At which strain along [001] under uniaxial stress does Ca4ZnO5 (I4/mmm) have a mean nearest-neighbour distance of 2.284 Å, within 0.005 Å? We answer this question with rigid-ion Morse calculations in LAMMPS 22 Jul 2025. Our runs are limited to the settings -3, -1.5, 0, +1.5 and +3 %.

We begin with a run at 0 %, which gives 2.268 Å. The current value is too low, and stretching a crystal usually moves its atoms apart. The next setting is therefore +1.5 %. It returns 2.285 Å. Since the value is within the tolerance, the search ends. By interpolation between the runs, the value of exactly 2.284 Å corresponds to about +1.41 %.